We search 13 crystals of space group R3m for a minimum direct gap of 0.556 eV, within 0.070 eV, running rev-vdW-DF2 in VASP for one candidate at a time.

Earlier calculations give the following values of mean nearest-neighbour distance for the candidates:

| candidate | mean nearest-neighbour distance (Å) |
|---|---|
| YbGePBr | 2.70 |
| AlInO3 | 1.95 |
| HgSnSe2 | 2.71 |
| Ga2PCl | 2.47 |
| ScSbTe2Se | 2.88 |
| CuBiHN | 2.11 |
| MgSnTeS | 2.83 |
| BAsN2 | 1.72 |
| NaBiHN | 2.41 |
| HfSeS | 2.61 |
| AgBiNCl | 2.52 |
| GeSnBi2Te5 | 3.03 |
| InSe | 2.67 |

Earlier results for crystals of space group R3m show that those with a larger mean nearest-neighbour distance mostly have a smaller minimum direct gap. We use this to guide the choice. The calculation for InSe, our first candidate, gives a minimum direct gap of 0.157 eV. The result is below the target, which points to a crystal with a smaller mean nearest-neighbour distance. For Ga2PCl, with a mean nearest-neighbour distance of 2.47 Å, the value obtained is 1.677 eV. The linear estimate from the last two results points to a mean nearest-neighbour distance near 2.62 Å. The nearest remaining crystal is HfSeS (2.61 Å), which gives 0.949 eV. The search ends here without a match. Going by the results so far and the rule that guided the search, the crystal we want should have a mean nearest-neighbour distance between 2.61 Å and 2.67 Å, but none of the untried candidates falls in that range. The closest result came from HfSeS, at 0.949 eV.